Estimated Vickers hardness across crystals of space group I-4m2: a search for a target value

Which of 11 crystals of space group I-4m2 has an estimated Vickers hardness of 6.63 GPa, within 0.20 GPa? We calculate the estimated Vickers hardness candidate by candidate with PBE in the unnamed plane-wave code. We take the bulk modulus of each candidate from earlier calculations and collect it in the table below.

| candidate | bulk modulus (GPa) |
|---|---|
| In3AsN2 | 86 |
| In3Sb2As | 40 |
| In3As2P | 52 |
| AlGa4P5 | 78 |
| GaIn4Sb5 | 38 |
| Ga3As2P | 66 |
| AlGa4Sb5 | 45 |
| Si4Ge5Sn | 67 |
| Ga3SbAs2 | 54 |
| AlGa4As5 | 62 |
| Al3As2P | 72 |

Earlier results indicate that, among crystals of space group I-4m2, the estimated Vickers hardness is mostly higher when the bulk modulus is higher. We let this guide the search.

1. We start with AlGa4As5. The calculation gives 6.13 GPa.
2. The result lies below the target. We move to a higher bulk modulus and choose Si4Ge5Sn (67 GPa), which yields 7.35 GPa.
3. Drawing a straight line through the last two results, we expect the target at a bulk modulus of about 64 GPa. The nearest candidate left is Ga3As2P (66 GPa), which yields 6.65 GPa.

For Ga3As2P the value is 6.65 GPa, close enough to 6.63 GPa. The search takes three runs.